Among 17 cadmium-doped crystals, I looked for one with a substitution energy of 2.335 eV, within 0.200 eV, calculating one at a time with SevenNet-l3i5 in SevenNet 0.13.0. Here is the distance to the site's neighbours for each candidate, taken from earlier calculations:

| candidate | crystal structure | defect | mean distance to neighbours (Å) |
|---|---|---|---|
| MnB2 | P6/mmm | Cd-doped, cell of 24 atoms | 2.47 |
| AlInO2 | P6_3/mmc | Cd-doped, cell of 32 atoms | 2.40 |
| Ga2Se3 | Cc | Cd-doped, cell of 50 atoms | 2.67 |
| Ta6AgAu | Pm-3 | Cd-doped, cell of 32 atoms | 2.96 |
| In2Bi2Sb2Te9 | – | Cd-doped, sheet, cell of 30 atoms | 3.10 |
| SrCu2Sb2 | Cmme | Cd-doped, cell of 30 atoms | 2.79 |
| GaBO3 | R-3c | Cd-doped, cell of 40 atoms | 2.05 |
| GaNO4 | I-4 | Cd-doped, cell of 24 atoms | 2.20 |
| GaInCuAgSe4 | I-4 | Cd-doped, cell of 32 atoms | 2.68 |
| SrAgAs | P6_3/mmc | Cd-doped, cell of 24 atoms | 2.67 |
| GaTlTe2 | I4/mcm | Cd-doped, cell of 32 atoms | 2.87 |
| Li | R-3m | Cd-doped, cell of 48 atoms | 3.00 |
| ScInSi2O7 | C2 | Cd-doped, cell of 44 atoms | 2.36 |
| AuSn | NiAs type | Cd-doped, cell of 32 atoms | 2.97 |
| Mg3H3N | Pm-3m | Cd-doped, cell of 28 atoms | 2.21 |
| V3Al | Pm-3n | Cd-doped, cell of 32 atoms | 2.78 |
| SrAlSi | P-6m2 | Cd-doped, cell of 24 atoms | 2.55 |

Among cadmium-doped crystals, a larger distance to the site's neighbours has mostly gone with a lower substitution energy in earlier results. That steered which candidate I picked next.

I started with Cd-doped GaInCuAgSe4, which gave -0.535 eV. That is too low, so the next candidate needed a smaller distance to the site's neighbours: Cd-doped Mg3H3N, with 2.21 Å. It gave 2.221 eV. That matches the target of 2.335 eV, so the search among the crystals ended here after two runs.